For HfTiPb2O6 (P4mm), the biaxial strain in the (001) plane is varied until the calculated in-plane stress equals 5.0 GPa within 0.4 GPa. All runs use SCAN in VASP 6.6.1. Calculations are available only at the following settings: -2, -1, +1 and +2 %.

The search begins at −2 %, which gives −3.8 GPa. The value so far is too low. Since more stretching needs more tensile stress, the next run uses +1 %, which gives 2.6 GPa.

A linear estimate from the last two runs places the target near +2.1 %. The run is therefore made at +2 %, the closest available setting, and gives 4.8 GPa. This satisfies the tolerance, and the search is concluded.